For ZrTi3O8 (C222), the strain along [001] under uniaxial stress is sought that brings the minimum direct gap to 2.245 eV, within 0.006 eV, using vdW-DF-cx calculations in SIESTA. Before these calculations, all structures had been relaxed with PBE. The accessible settings are limited to -1, 0, +1 and +2 %.

The first run, at +1 %, gives 2.197 eV.

Below the target, and with one run the way to go is unclear. The run at +2 % gives 2.165 eV.

That moved away from the target, so the search turns to 0 % on the other side, which gives 2.228 eV.

By a linear estimate the target lies at about -0.5 %. The run at -1 %, the nearest setting, gives 2.256 eV.

The settings -1 % and 0 % are neighbours, and the target of 2.245 eV falls between their results. Neither is within tolerance. The best available is -1 %, with 2.256 eV. Interpolation between the two suggests about -0.6 %.